## Tuning the density of ZnCu2 (I4/mmm) by means of the biaxial strain in the (001) plane

Target: a density of 8.453 g/cm³ for ZnCu2 (I4/mmm), within 0.004 g/cm³. The setting varied is biaxial strain in the (001) plane, and each run is carried out with PBE in SIESTA. The workflow supports runs at the following settings only: -1, 0, +1 and +2 %.

At 0 %, the initial run yields 8.495 g/cm³. At this point the result is too high. It is known that stretching a crystal usually lowers its density, so the search moves to +1 %, obtaining 8.454 g/cm³. This meets the target of 8.453 g/cm³ within the tolerance, which concludes the search.